The aim was to find which of 9 crystals of space group P-4m2 had a volume per atom of 32.2 Å³, within 0.5 Å³. The volume per atom was calculated for one candidate at a time with PBE in VASP 6.6.1. Known values of the mean atomic mass for the candidates were as follows:

| candidate | mean atomic mass (u) |
|---|---|
| ZnBe3Te4 | 75.4 |
| Zn2SbO3 | 50.1 |
| Sc2AsSe | 61.0 |
| MgSc2Br | 48.5 |
| Be3Sb2 | 54.1 |
| Li | 6.9 |
| Ba3Bi2 | 166.0 |
| Mg5NiTe6 | 78.8 |
| GaIn3P4 | 67.3 |

The choice was guided by earlier results for crystals of space group P-4m2, in which a higher mean atomic mass mostly went with a larger volume per atom.

1. The first candidate was Be3Sb2, with a volume per atom of 19.1 Å³.
2. The result was too low. Next came ZnBe3Te4, with a higher mean atomic mass of 75.4 u, which gave 24.4 Å³.
3. Too low, so the search moved to a higher mean atomic mass, choosing Mg5NiTe6 at 78.8 u. It gave 32.4 Å³.

Its result matched 32.2 Å³ within the tolerance, which made it the crystal looked for.